**Finding the pressure at which NbO2 (I4_1/a) reaches a target volume per atom**

Calculations with PET-MAD-S 1.6 in UPET 0.3.1 are used to find the pressure at which the volume per atom of NbO2 (I4_1/a) equals 11.55 Å³ within 0.02 Å³. The choice is limited to 0, 1.5, 3 and 6 GPa, since calculations are possible at these settings and at no others.

At 6 GPa, the first calculation gives 11.41 Å³.

It is known that pressure lowers the volume per atom. Because the current value is too low, the next run used 1.5 GPa and obtained 11.64 Å³.

By a straight line through the last two runs, the target lies at about 3.3 GPa. Taking the nearest setting, 3 GPa, the result is 11.56 Å³.

This is within the tolerance. The search is complete after three runs.